### Single layers: selection by ionisation energy

For 12 single layers, the question is which one reaches an ionisation energy of 6.33 eV within 0.09 eV. One candidate after another is calculated with HSE06, using VASP. For the relaxation of the structures, which was done first, PBE was used. Earlier calculations give the band gap of each candidate, as listed below.

```
candidate   band gap (eV)
ZrHfSe4             1.216
CrMoGe2Se6          1.479
As4Se5S             2.695
GeC                 2.843
MnBi2S4             1.808
TiO2                4.247
Pb3Br4Cl2           3.753
Pb3BrCl5            3.980
ZnHgI4              2.946
TlBr                3.806
ZnCdI4              3.223
AuI                 3.135
```

Earlier results for single layers show that those with a larger band gap mostly have a higher ionisation energy, and this guides the choice. As a starting point, ZrHfSe4 is calculated, giving an ionisation energy of 6.12 eV. A larger band gap is needed after this low result, and CrMoGe2Se6, at 1.479 eV, is calculated next, giving 6.20 eV. A linear estimate puts the target at a band gap of about 1.906 eV. Of the remaining crystals, MnBi2S4 is nearest, at 1.808 eV, and it yields 6.38 eV. This crystal is therefore the one sought, and the search ends.